## Screening crystals of space group C2/c for a specified band gap

Of 10 crystals of space group C2/c, which reaches a band gap of 2.21 eV, within 0.10 eV? Calculations with HSE06@PBE in GPAW answer this, one candidate at a time. The structures used here were relaxed with r2SCAN in advance. Each candidate is listed with its known mean atomic mass:

```
candidate  mean atomic mass (u)
NaSbS2                       52
K2Sb4S7                      61
NaAlSi2O6                    20
K2As4S7                      46
K2P4S7                       33
NaSbO2                       44
K2Bi4S7                      88
MgSi2SnO6                    30
SrC2S2N2                     29
CdSi2SnO6                    38
```

The choice is guided by earlier results for crystals of space group C2/c: a higher mean atomic mass usually comes with a smaller band gap.

Starting with K2P4S7 gives a band gap of 2.38 eV.

This is too high, so the next candidate has a higher mean atomic mass: CdSi2SnO6, with 38 u. It gives 4.13 eV.

Contrary to the rule of thumb, the result for CdSi2SnO6 moved away from the target, which shows that mean atomic mass is not all that counts. With the value too high, a higher mean atomic mass is sought, and K2Sb4S7 (61 u) is selected. It returns 2.20 eV.

This is within the tolerance, and the search stops at this crystal after three runs.